Sought: the biaxial strain in the (100) plane that gives SiGe2C (P-4m2) an in-plane stress of -2.18 GPa ± 0.50 GPa. Method: PBEsol. Program: GPAW. Calculations are available only at -2, -1, +1 and +2 %.

The search begins at +2 % with a result of 4.43 GPa. The result is too high. The next setting, +1 %, was taken on the side indicated by the fact that more stretching needs more tensile stress. It gave 2.38 GPa. A straight line through the last two runs reaches the target at about -1.2 %. The nearest available setting is -1 %, which gives -2.26 GPa. This is within the tolerance of the target, and the search ends.

Below, each run described above appears in the order it was made.

```
strain (%)  in-plane stress (GPa)
2                            4.43
1                            2.38
-1                          -2.26
```